# Reaching a target band gap in Ge4TeSeS2 (Pm) through the biaxial strain in the (001) plane

Runs with rev-vdW-DF2 in Quantum ESPRESSO were used to locate the biaxial strain in the (001) plane at which the band gap of Ge4TeSeS2 (Pm) equals 0.474 eV to within 0.020 eV. We can run the calculations at -1, 0, +1 and +2 % and at no other setting.

At +1 %, the first calculation gives 0.744 eV. That is too high, and one run does not show which way to go, so the second run is at -1 %. It gives 0.467 eV.

That is within the tolerance, so the search stops here. Interpolated, the exact target of 0.474 eV corresponds to about -0.95 %.